Search of crystals that contain zirconium by formation energy

Task: among 8 crystals that contain zirconium, find one with a formation energy of -0.64 eV/atom, within 0.08 eV/atom. Each candidate is calculated in turn with MACE-MPA-0 in MACE.

Earlier calculations give the mean nearest-neighbour distance of each candidate. The table lists them.

```
candidate  structure  mean nearest-neighbour distance (Å)
ZrTaSi2           Pm                               2.5377
ZrAlInNi2       Cmmm                               2.6234
Zr2CrN      P6_3/mmc                               2.4289
ZrHfSn2O6        R3m                               2.0886
Zr3Si3N8        R-3m                               1.9017
Zr3Ta5C8        R-3m                               2.2563
ZrHfTi2S8       Amm2                               2.4943
Zr3SiO8         Immm                               1.9397
```

Among crystals that contain zirconium, earlier results link mean nearest-neighbour distance and formation energy. A larger mean nearest-neighbour distance mostly means a higher formation energy. We pick candidates on that basis.

Zr3Ta5C8 is calculated first. Its formation energy is -0.78 eV/atom.

The value is too low. A larger mean nearest-neighbour distance should help, so we try Zr2CrN (2.4289 Å). It gives -0.59 eV/atom.

This crystal matches the target. The search ends.